For Cs6ZnCdBr10 (I-42m), the task is to tune the biaxial strain in the (001) plane until the volume per atom is 44.1 Å³ to within 0.1 Å³. The calculations were done with PBE in VASP 6.6.1. For reference, the setup only allows runs at 0, +1, +2 and +3 %.

Starting at 0 %, the result is 42.9 Å³. The value so far is too low. Since stretching a crystal usually gives it more volume, the next setting to try is +2 %, which gave 43.7 Å³. The linear estimate from the last two runs is about +3.0 %. I used the nearest available setting, +3 %, and got 44.2 Å³. Good enough, as it's inside the tolerance, and the search ends there.